Biaxial strain in the (100) plane as a control on the volume per atom of ZrVP (Pnma)

For ZrVP (Pnma), we search for the biaxial strain in the (100) plane that yields a volume per atom of 14.83 Å³ within 0.01 Å³, running PBEsol calculations in GPAW. We restrict the runs to -1.5, -1, -0.5 and 0 %, and no intermediate settings are computed.

We begin at 0 % and obtain 14.93 Å³.

The search now has a value that is too high. Because stretching a crystal usually gives it more volume, it turns to -0.5 %, and this run produces 14.83 Å³.

With this result inside the tolerance, the search concludes.